Which of 12 crystals that contain silicon has a minimum direct gap of 5.2 eV, within 0.1 eV? The minimum direct gap is calculated for one candidate at a time with HSE06@PBE in GPAW. Lattice and atomic positions were taken from an earlier relaxation carried out with LDA. The following table lists the candidates with their mean atomic mass, which is known beforehand.

```
candidate    structure  mean atomic mass (u)
Mg2SiSnN4          I-4                  31.4
In2Si3O9      P6_3/mcm                  32.7
SiGeSn2O8         C2/m                  38.8
Si3SnO8           P3m1                  27.6
SiS2             I-42d                  30.7
HfSiO4          I4_1md                  45.1
Zn4Si3GeAs8        P-4                  63.6
Si5SnC6           P3m1                  27.6
SiO2            P3_221                  20.0
SiGeSe2S2           C2                  53.8
SiSnPbO6            P2                  50.0
SiGeN2O           P2_1                  28.9
```

The choice of candidates is guided by a trend seen in earlier results for crystals that contain silicon: where the mean atomic mass is higher, the minimum direct gap is mostly smaller. We start with SiSnPbO6. Its minimum direct gap comes out as 3.4 eV. The value is too low, so the search turns to a lower mean atomic mass: SiGeSn2O8, at 38.8 u, gives 3.6 eV. The result lies below the target, which points to a lower mean atomic mass. The next candidate is Si3SnO8, with 27.6 u, and it gives 5.2 eV. This crystal is the one that was looked for, so the search ends here.